## Target band gap of Al3AsP2 (P3m1) and the shear strain between [11-20] and [1-100] that yields it

The aim is to find the shear strain between [11-20] and [1-100] that brings the band gap of Al3AsP2 (P3m1) to 1.89 eV, within 0.01 eV. We answer this with HSE06@PBE in GPAW 26.7.0. A preceding relaxation with PBEsol provides the crystal structures used here. The available settings are limited to 0, +1.12, +2.25 and +3.38 %.

At +1.12 %, the first calculation yields 1.96 eV. Since one run alone does not reveal the direction and the value is too high, we try 0 % next and obtain 2.03 eV. From a straight line through the two most recent runs, the target lies at roughly +2.2 %. At +2.25 %, the closest available setting, we find 1.89 eV. This satisfies the tolerance, and the search concludes.

The next table records the complete sequence of runs described in this section, in the order in which we made them.

\begin{tabular}{lr}
\hline
strain (\%) & band gap (eV) \\
\hline
1.12 & 1.96 \\
0 & 2.03 \\
2.25 & 1.89 \\
\hline
\end{tabular}